The aim is to find which of 9 crystals that contain manganese has a maximum atomic spin moment of 3.18 μB, within 0.06 μB, calculating one candidate at a time with PBEsol in Quantum ESPRESSO. Earlier calculations already provide density of states near the Fermi level for all candidates, summarised in this table.

```
candidate	DOS within 0.2 eV of the Fermi level (states/eV per atom)
MnNiAgGe (F-43m)	0.465
Mn2Fe3 (Fmmm)	1.278
MnAlSbS (R3m)	0.195
MnPdTe2 (P-3m1)	0.517
MnFeCoNi5 (Pmmm)	0.794
MnGaCu2Se4 (I-4)	0.315
MnCr3Si4 (R3)	0.915
MnFeNi5Ru (Pmm2)	1.065
MnFe2Co2 (Fmm2)	1.252
```

Guiding the choice is a rule from earlier results for crystals that contain manganese: as density of states near the Fermi level rises, maximum atomic spin moment mostly falls.

The search begins with MnNiAgGe, which gives 3.61 μB.

Too high. Next is MnFeCoNi5, whose density of states near the Fermi level of 0.794 states/eV per atom is higher, with a result of 2.98 μB.

Since the result is too low, MnPdTe2 is chosen next for its lower density of states near the Fermi level of 0.517 states/eV per atom, and it gives 3.59 μB.

After three runs, the search has not found the wanted crystal. The results so far, together with the rule that guided the search, place its density of states near the Fermi level between 0.517 states/eV per atom and 0.794 states/eV per atom, yet none of the untried candidates falls in that range. The closest result came from MnFeCoNi5, with 2.98 μB.